## Target Debye temperature in crystals of three elements: a candidate search

Which of 12 crystals of three elements has a Debye temperature of 204 K, within 10 K? This was determined by calculating the Debye temperature of one candidate at a time in UPET with PET-OMAD-S.

The known values of mean atomic mass for all candidates are given in the following table.

```
candidate         mean atomic mass (u)
SrGa3Pt (I4mm)                    98.4
MgSnO3 (R-3)                      38.2
MgCd7Si4 (P-43m)                  77.0
Mo2Si3Ge (Amm2)                   58.1
MgZn3S4 (P-43m)                   43.6
HfSn3O8 (Immm)                    55.2
Al3BAs4 (P-43m)                   48.9
Cd8Cu3Pt (Pm-3m)                 107.1
Y3AlN4 (P3m1)                     43.7
TaNbC2 (P-3m1)                    74.5
In5Sb4As (R3m)                   113.6
Ta2SiC (P4/mmm)                  100.5
```

Since earlier results for crystals of three elements show that a lower Debye temperature is mostly found together with a higher mean atomic mass, the candidates were chosen accordingly.

1. A first calculation for Al3BAs4 yields 396 K.
2. Too high a value is obtained, so the search moves to a higher mean atomic mass. MgCd7Si4, at 77.0 u, gives 210 K.

The search therefore stops here, since this is the crystal that was sought.